Among 10 crystals of space group Imm2 that contain sulfur, the one with a formation energy of -1.0866 eV/atom, within 0.0200 eV/atom, is sought. The formation energy is calculated for one candidate at a time with LDA in VASP 6.6.1.

For each candidate, the volume per atom has been obtained in earlier calculations. These values are collected in the table below.

\begin{tabular}{lr}
\hline
candidate & volume per atom (Å³) \\
\hline
Ga2S3 & 20.370 \\
Hg3TeSeS & 28.724 \\
Sc2GeTeS3 & 21.355 \\
Mg2Sn3SeS4 & 21.562 \\
ZnCdHgS3 & 22.359 \\
Cd3TeSeS & 28.030 \\
Na2Bi2SeS3 & 22.937 \\
MgZn2S3 & 19.712 \\
Mg2Pb3SeS4 & 22.644 \\
Sc2GeTe3S & 25.668 \\
\hline
\end{tabular}

The choice of the next candidate was guided by earlier results for crystals of space group Imm2 that contain sulfur, according to which the formation energy mostly rises with the volume per atom.

For Cd3TeSeS, the first candidate, the formation energy is calculated to be -0.4994 eV/atom. With the result above the target, ZnCdHgS3 is selected next for its smaller volume per atom of 22.359 Å³. This yields -0.5872 eV/atom. A crystal with a smaller volume per atom is required because the result lies above the target. MgZn2S3, with a volume per atom of 19.712 Å³, is calculated next and gives -1.0912 eV/atom. This crystal is thus the one sought, and no further candidates were calculated. In total, three runs were made.